**Finding a crystal with a chosen lattice parameter c among crystals of space group Pbam that contain palladium**

Our task is to find, among 8 crystals of space group Pbam that contain palladium, a crystal with a lattice parameter c of 4.2874 Å, within 0.0300 Å. Each candidate gets its own PET-OMat-S calculation in UPET. Here is the mean atomic mass for all the candidates, known before we begin:

| candidate | mean atomic mass (u) |
|---|---|
| Nb2Pd3Se8 | 87 |
| Nb2Pd3S8 | 59 |
| Nb2Pd3Te8 | 117 |
| Mg3Pd5 | 76 |
| Pd5Pb3 | 144 |
| Al3Pd5 | 77 |
| Ga3Pd5 | 93 |
| In3Pd5 | 110 |

Earlier results for crystals of space group Pbam that contain palladium show that those with a higher mean atomic mass mostly have a larger lattice parameter c. We use that to pick which candidate to try. We begin with Al3Pd5 and get 4.0842 Å. Since we're below the target, we try Ga3Pd5, with its higher mean atomic mass of 93 u. It gives 4.0644 Å. With Ga3Pd5, we move further from the target instead of closer. So mean atomic mass doesn't decide everything, and we go on. Since we're below the target, we try In3Pd5, with its higher mean atomic mass of 110 u. It gives 4.2736 Å. So this is the crystal we are looking for, and we stop after three runs.